The question is which of the 11 crystals that contain tin reaches a minimum direct gap of 0.80 eV within 0.10 eV. Each candidate gets its own calculation with rVV10 in VASP.

Earlier calculations give the formation energy for each candidate. They are listed below.

```
candidate         formation energy (eV/atom)
Si2SnO6 (C2)                         -2.3866
TaSn2BiO6 (Pmm2)                     -1.8559
GeSnSb4S8 (C2/m)                     -0.3923
GeSnF4 (P2_1)                        -2.3427
BeSnS2 (P-6m2)                       -0.6604
GeSnC2 (P-6m2)                        1.1616
Sn4Te2SeS (Pm)                       -0.3778
GeSnSb4S8 (R-3m)                     -0.3927
Ge7SnSe7S (Pm)                       -0.3004
HfSnSeS3 (P3m1)                      -0.9863
SnPbO2 (Cmc2_1)                      -1.3138
```

The candidates are crystals that contain tin. In earlier results for such crystals, a higher formation energy mostly went with a smaller minimum direct gap. This rule guides the search.

The first candidate is TaSn2BiO6. Its minimum direct gap comes out at 1.64 eV.

That is too high. The next candidate has a higher formation energy. It is HfSnSeS3, at -0.9863 eV/atom, and it gives 1.19 eV.

By a straight line through the last two results, the target lies near a formation energy of -0.2326 eV/atom. Ge7SnSe7S comes closest among the rest (-0.3004 eV/atom) and gives 0.76 eV.

This crystal matches the target. The search ends after three runs.